Among 11 single layers, one with an effective hole mass of 0.985 mₑ, within 0.070 mₑ, is to be found. Candidates are calculated one by one with HSE06+D3 in VASP. Before the search, we gather the band gap of each candidate from earlier calculations into a table.

```
candidate,band gap (eV)
YSiTe3,1.654
MgCl2,7.498
InGeTe3,1.613
SnS2,2.542
SiBiTe3,1.972
MgPSe3,3.086
InSiTe3,1.488
Ga2SnI6,3.080
In2TeSe,1.927
InS,2.628
Al2Se5,2.378
```

For single layers, earlier results suggest that the effective hole mass tends to be larger when the band gap is larger. We let this guide the search. The first candidate is Al2Se5, and its effective hole mass comes out as 0.475 mₑ. Too low. We therefore choose MgPSe3, whose band gap is larger (3.086 eV), and find 0.530 mₑ. The result is below the target. The next candidate should have a larger band gap, so we take MgCl2 (7.498 eV) and obtain 0.943 mₑ. The result fits the target of 0.985 mₑ, so this is the crystal we wanted. In all, the search took three runs.